## Selection of crystals of space group P2_1/m by density

The question was which of 12 crystals of space group P2_1/m had a density of 5.55 g/cm³, within 0.20 g/cm³. It was answered by HSE06+D3 calculations in VASP, one candidate after another.

Known values of mean atomic mass for the candidates are listed below.

| candidate | mean atomic mass (u) |
|---|---|
| TiS3 | 36.01 |
| AgCSN | 41.49 |
| GeH9C3Cl | 10.94 |
| PbH9C3Cl | 20.55 |
| HfSe3 | 103.85 |
| SnH9C3Cl | 14.23 |
| ZrS3 | 46.85 |
| SiH9C3Cl | 7.76 |
| SnH9C3Br | 17.41 |
| ZrSe3 | 82.03 |
| SnH9C3I | 20.77 |
| HfS3 | 68.67 |

Candidates were chosen using a trend seen in earlier results for crystals of space group P2_1/m, where a higher mean atomic mass mostly came with a higher density. The first candidate was SnH9C3I, with a density of 2.43 g/cm³. The result was below the target, and the next candidate was chosen with a higher mean atomic mass. This was HfS3 (68.67 u), which gave 5.54 g/cm³. After two runs, HfS3 gave 5.54 g/cm³, which met the target.